The target is a density of states near the Fermi level of 0.77 states/eV per atom with a tolerance of 0.03 states/eV per atom, among 14 films that contain tantalum. Calculations use PBE in VASP, one candidate at a time.

The table lists the mean nearest-neighbour distance of each candidate, taken from earlier calculations.

```
candidate      crystal structure                     film  mean nearest-neighbour distance (Å)
TiTaN(100)                  Cmmm                   14.0 Å                               2.0851
TaW(010)                       –   9 Å, Ta at the surface                               2.7433
TaSi2(001)                  Fddd                    6.5 Å                               2.6036
TaNbAsP(010)                Imm2                   10.3 Å                               2.5338
TaSiC2(11-20)               P3m1                    9.7 Å                               1.9190
ZrTaB2(10-10)               R-3m                    3.9 Å                               2.1828
TaNb2C3(001)              I4/mmm                   13.5 Å                               2.1806
TaMo(010)                   Cmmm                   14.0 Å                               2.7477
TaNbW3(110)                 I4mm                    6.8 Å                               2.7214
Ta2VC3(001)                    –  14 Å, Ta at the surface                               2.1384
Ta2Nb3N5(010)               Amm2                   14.8 Å                               2.1853
TiTaCoRu(110)               P4mm                    6.5 Å                               2.5838
TaW2N3(10-10)                  –   8 Å, Ta at the surface                               2.0077
HfTaNbC3(110)               I4mm                    9.1 Å                               2.1704
```

The choice follows a trend from earlier results for films that contain tantalum: where the mean nearest-neighbour distance is larger, the density of states near the Fermi level is mostly higher as well.

1. TaW(010) is calculated first and gives 0.81 states/eV per atom.
2. The value is too high. Moving to a smaller mean nearest-neighbour distance, we take TaNbW3(110), whose mean nearest-neighbour distance is 2.7214 Å, and obtain 1.07 states/eV per atom.
3. The rule of thumb fails for TaNbW3(110), whose result is further from the target. Since the mean nearest-neighbour distance does not tell the whole story, the search continues. Since the value exceeds the target, we pick TaNbAsP(010), with a smaller mean nearest-neighbour distance of 2.5338 Å. Its result is 0.56 states/eV per atom.
4. Drawing a straight line through the last two points gives a mean nearest-neighbour distance of about 2.6110 Å for the target. TaSi2(001), with 2.6036 Å, is the nearest remaining candidate and gives 0.95 states/eV per atom.
5. A straight line through the last two results puts the target at a mean nearest-neighbour distance of about 2.5714 Å. Of the remaining candidates, TiTaCoRu(110) comes nearest (2.5838 Å) and gives 0.80 states/eV per atom.

This is the crystal the search was looking for. It took five runs.